**Pressure needed to reach a target lattice parameter a in Al4GeC2 (R3m)**

At which pressure does the lattice parameter a of Al4GeC2 (R3m) reach 3.1939 Å, within 0.0030 Å? This is answered here by calculations with PBE in VASP. For this question, results exist at 0, 2, 4 and 8 GPa only.

We begin at 2 GPa, where the calculation gives 3.2109 Å. Because pressure usually shortens the lattice parameters, a result that is too high tells us which side to search on. The next run uses 4 GPa and gives 3.1934 Å. This is within the tolerance, so the search ends here. An interpolation between the runs puts the exact value of 3.1939 Å at about 3.94 GPa.